For Fe2Co3Ni3 (Pmc2_1), the shear strain between [001] and [010] was sought at which the mean nearest-neighbour distance equalled 2.4269 Å to within 0.0010 Å. All runs used PBEsol in VASP. No runs could be made outside the settings 0, +1.8, +3.6 and +5.4 %.

The first run, at 0 %, gave 2.4472 Å. Since the first run was already at the limit of the range and gave too high a value, the remaining settings all lay in one direction. +3.6 % was selected next. Result: 2.4389 Å. The result moved toward the target without reaching it. The search continued to +5.4 %, which gave 2.4273 Å. The result met the target of 2.4269 Å within the tolerance, so no further runs were made.